**Looking through films with (11-20) faces for the right ionisation energy**

The search ran over 16 films with (11-20) faces, looking for an ionisation energy of 5.56 eV within 0.05 eV. Candidates were calculated one after another with HSEsol in VASP. We did not relax the structures in these runs. That had been done beforehand with PBEsol. Here is the band gap for each candidate, as known from earlier calculations.

```
candidate             crystal structure                     film  band gap (eV)
Ga3SbAs2(11-20)                    P3m1                    8.3 Å            1.4
Ge(11-20)                      P6_3/mmc          4.0 Å, H-capped            3.5
ScCuS2(11-20)                      P3m1                    3.7 Å            2.8
In20As3P15N2(11-20)                   –   10 Å, N at the surface            1.4
Al2SbP(11-20)                      P3m1                    8.2 Å            1.8
GaIn2As3(11-20)                    P3m1                    8.4 Å            1.6
SnPbSe2(11-20)                     R-3m                    8.5 Å            1.2
Zn2Hg2SeS3(11-20)                     –   8 Å, Se at the surface            2.3
In20Sb2As3P15(11-20)                  –  10 Å, Sb at the surface            1.4
AlGaInAs3(11-20)                   P3m1                    6.2 Å            0.9
Al3InN4(11-20)                     P3m1                    8.0 Å            2.5
Sc2AlGaN4(11-20)                   P3m1                    8.3 Å            3.1
AlBSbAs(11-20)                      R3m                    7.7 Å            1.2
Cd2HgTe2Se(11-20)                  P3m1                    6.8 Å            1.9
KNaI2(11-20)                       R-3m                    4.7 Å            4.6
GaAlSb2(11-20)                      R3m                    8.7 Å            1.2
```

Among films with (11-20) faces, earlier results showed a larger band gap mostly going with a higher ionisation energy, and that guided which candidate we picked.

First up was ScCuS2(11-20). Its ionisation energy was 6.08 eV.

Since the result was above the target, we moved to a smaller band gap and took GaIn2As3(11-20) (1.6 eV), which gave 5.40 eV.

From the last two results, a straight line gave about 1.9 eV as the band gap to aim for. Among the remaining crystals Cd2HgTe2Se(11-20) was closest, at 1.9 eV, and it gave 5.76 eV.

A straight line through the last two results put the target at a band gap of about 1.7 eV. Of the crystals left, Al2SbP(11-20) came nearest, with 1.8 eV, and it gave 5.56 eV.

That result met the target, and we were done after four runs.